# Finding the right volume per atom among crystals of space group R3m that contain selenium

Using SIESTA with LDA, we calculate the volume per atom of 13 crystals of space group R3m that contain selenium one at a time until one comes within 0.4 Å³ of 22.4 Å³. Each candidate's mean atomic mass is known in advance, as the following table shows.

| candidate | mean atomic mass (u) |
|---|---|
| Ge2BiSb3Se8 | 96.5 |
| ZnHgTeSe | 118.1 |
| GaSe | 74.3 |
| Cd2TeSe | 107.8 |
| Ge2Bi4Te5Se3 | 132.6 |
| GeSnBi2Se5 | 111.6 |
| Zn5Se4S | 67.5 |
| BiAsTe2Se | 123.6 |
| InSbSe3 | 94.7 |
| Na2Li2SeS | 28.5 |
| MgPbTeSe | 109.5 |
| Ga2Ge3Se6 | 75.6 |
| MgGeSeC | 47.0 |

For crystals of space group R3m that contain selenium, a higher mean atomic mass has mostly gone along with a larger volume per atom in earlier results. That trend guides which candidate to try.

We begin with InSbSe3, whose volume per atom comes out as 25.4 Å³.

That is too high, so we turn to a crystal with a lower mean atomic mass: Zn5Se4S, whose mean atomic mass is 67.5 u. It gives 21.5 Å³.

A linear estimate from the last two results points to a mean atomic mass near 73.8 u. The nearest remaining candidate is GaSe, at 74.3 u, which yields 23.8 Å³.

Where does this leave the search? Judging by the results and the rule used to choose candidates, the wanted mean atomic mass lies between 67.5 u and 74.3 u. None of the remaining candidates sits in that window, so the search ends after three runs. The best we found was 21.5 Å³ for Zn5Se4S.